At which share of Mg replaced by Zn does the band gap of Mg2GeO4 (spinel) reach 2.38 eV, to within 0.09 eV? Calculations with PBEsol in VASP are used to find out. A run may be requested at 0, 25, 50, 75 and 100 %, but not at any other setting.

At 100 %, the starting point, the result is 1.40 eV.

With the first run already at an end of the range and its value too low, there was just one direction left to go. Moving that way to 50 % gave 1.96 eV.

We are closer but not yet there. A run further on, at 25 %, yields 2.34 eV.

The value lies inside the tolerance, so the search finishes with three runs.